At which pressure does the lattice parameter c of Al3GaTe4 (I422) come to 6.480 Å, within 0.008 Å? This was determined from PBEsol calculations in GPAW 26.7.0. Only the settings 0, 1.5, 3 and 6 GPa are accessible in the present set of runs.

At 0 GPa, the initial calculation yields 6.577 Å. At this stage the result was too high. It is known that pressure usually shortens the lattice parameters, so 1.5 GPa was chosen next, giving 6.526 Å. A straight line through the last two runs reaches the target at about 2.9 GPa. The nearest available setting, 3 GPa, gives 6.482 Å. No further settings were tried, as this value falls within the tolerance. The search thus required three runs.